The aim here is to find the biaxial strain in its plane at which SnPbI6 (single layer) attains a band gap of 0.905 eV, to within 0.010 eV. The band gap is computed with LDA in GPAW 26.7.0. The structures used here had previously been relaxed with PBEsol. It should be kept in mind that the calculations were restricted to 0, +1.2, +2.4 and +4.8 %.

At 0 %, the initial run returns 0.805 eV. With the extreme setting already giving too low a value, the search can only proceed in one direction. The next run therefore uses +1.2 %, and the value it gives is 0.878 eV. The last step went in the right direction but not far enough, so the next run goes further, to +4.8 %. It gives 1.059 eV. The target lies between the results at +1.2 % and +4.8 %, so the next run is at +2.4 %, between the two. It gives 0.945 eV. No available setting meets the target of 0.905 eV within the tolerance. The results for the neighbouring settings +1.2 % and +2.4 % bracket it, but both miss. Of the two, +1.2 % comes closest, giving 0.878 eV, and linear interpolation places the target at roughly +1.7 %.

The runs discussed so far are gathered below, arranged in the sequence in which they were performed.

| strain (%) | band gap (eV) |
|---|---|
| 0 | 0.805 |
| 1.2 | 0.878 |
| 4.8 | 1.059 |
| 2.4 | 0.945 |